This section asks which pressure gives TaRuS4 (P2_1/c) a density of 6.84 g/cm³, within 0.05 g/cm³. Each run is an r2SCAN calculation in VASP. Runs are only possible at the following settings: 0, 5, 10 and 15 GPa.

Our first run is at 0 GPa and gives 6.73 g/cm³. So far the value is too low. Since pressure raises the density, the next run moves to the side that this points to, with 10 GPa, and gives 7.16 g/cm³. The target is now enclosed by the results at 0 GPa and 10 GPa. Trying 5 GPa, which lies between them, gives 6.96 g/cm³. Between 0 GPa and 5 GPa, which sit next to each other among the available settings, the result crosses the target of 6.84 g/cm³. Neither one falls within the tolerance, though, so the search stops without a match. 0 GPa comes closest with 6.73 g/cm³, and a straight line between the two would hit the target near 2.4 GPa.